Among 9 crystals that contain titanium, one with a density of states near the Fermi level of 0.83 states/eV per atom within 0.03 states/eV per atom is sought. The calculations use PBE in CP2K, one candidate at a time. Listed here is mean nearest-neighbour distance for the candidates, as found in earlier calculations.

| candidate | structure | mean nearest-neighbour distance (Å) |
|---|---|---|
| Ti3AlGe | Pm-3m | 2.5333 |
| TiNbMo2 | P2/m | 2.7409 |
| TiTaSi3Ge | C2 | 2.5780 |
| Ba2TiMoO6 | P4/mmm | 2.1876 |
| HfTiSi2Ge2 | C2 | 2.6490 |
| Li2TiAl | Heusler | 2.6864 |
| HfTi2C3 | P-3m1 | 2.2053 |
| TiSiGe2N4 | I-4 | 1.9342 |
| ZrTiSi2 | P2_1/m | 2.5533 |

Guiding the choice is a rule from earlier results for crystals that contain titanium: a larger mean nearest-neighbour distance mostly comes with a higher density of states near the Fermi level. A first calculation on Ba2TiMoO6 yields 0.28 states/eV per atom. Since the result is too low, TiTaSi3Ge is chosen next for its larger mean nearest-neighbour distance of 2.5780 Å, and it gives 0.28 states/eV per atom. Too low. Next is TiNbMo2, whose mean nearest-neighbour distance of 2.7409 Å is larger, with a result of 1.18 states/eV per atom. From the last two results, a straight line points to a mean nearest-neighbour distance of about 2.6776 Å. Closest to that is Li2TiAl, with 2.6864 Å, which gives 0.58 states/eV per atom. Closest so far is Li2TiAl, at 0.58 states/eV per atom. Based on the results and the search rule, the wanted mean nearest-neighbour distance lies between 2.6864 Å and 2.7409 Å, but none of the candidates still untried falls there. The search is therefore closed without a match.